### Determination of the pressure that sets the lattice parameter a of Ca2NbSnO6 (I4/m)

Question: at which pressure does the lattice parameter a of Ca2NbSnO6 (I4/m) reach 5.5573 Å, within 0.0070 Å? Calculations with PET-MAD-S 1.6 in UPET are used to answer it. For this search, runs are limited to 0, 2.5, 5 and 7.5 GPa.

The first run, at 7.5 GPa, gives 5.4833 Å.

With the result too low, the search turns to the side indicated by physics: pressure usually shortens the lattice parameters. Accordingly, 5 GPa is run next and returns 5.5119 Å.

By a linear estimate through the last two points, the target lies at about 1.0 GPa. The next run uses 0 GPa and yields 5.5764 Å.

A straight line through the two latest results gives about 1.5 GPa. The nearest setting that can be used is 2.5 GPa. It gives 5.5427 Å.

The search stops here without success. 5.5573 Å falls between the results for 0 GPa and 2.5 GPa, which are adjacent settings, and neither comes within the tolerance. The nearest value, 5.5427 Å, belongs to 2.5 GPa. Interpolating linearly gives about 1.4 GPa for the target.